# Exercise: adjusting the biaxial strain in the (0001) plane to set the mean nearest-neighbour distance of Ga2In2TeSe3 (P3m1)

Using GPAW with PBE+D3(BJ), we search for the biaxial strain in the (0001) plane at which the mean nearest-neighbour distance of Ga2In2TeSe3 (P3m1) equals 2.592 Å within 0.001 Å. Calculations are possible at -2.4, -1.6, -0.8 and 0 %, but not at any setting in between.

The first run, at 0 %, gives 2.609 Å. Our value is too high. It is known that stretching a crystal usually moves its atoms apart, so the search continues with -0.8 %. This gives 2.603 Å. A straight line through the last two runs reaches the target at about -2.27 %. The nearest available setting is -2.4 %, which gives 2.592 Å. The target of 2.592 Å is met within the tolerance, and the search ends here.